### Tuning the in-plane stress of CuPd (CsCl type) by biaxial strain in the (001) plane

I sought the biaxial strain in the (001) plane at which the in-plane stress of CuPd (CsCl type) comes to -1.2 GPa with a tolerance of 0.2 GPa, running PBE calculations in VASP at several settings. Calculations are available only at the following settings: -2.4, -1.2, +1.2 and +2.4 %.

I started the search at +1.2 %, where the value comes out as 1.0 GPa. The search has so far produced a value that is too high. As more stretching needs more tensile stress, the setting to try next is -1.2 %. Its result is -0.8 GPa. Since the last change brought the value closer but not close enough, I went further, to -2.4 %, where the result is -1.3 GPa. With this result inside the tolerance, no further runs are needed. The search took three runs. Interpolation between the calculated points places exactly -1.2 GPa at approximately -2.16 %.

The table below lists all the runs described above, in the order in which I made them.

```
strain (%)  in-plane stress (GPa)
1.2                           1.0
-1.2                         -0.8
-2.4                         -1.3
```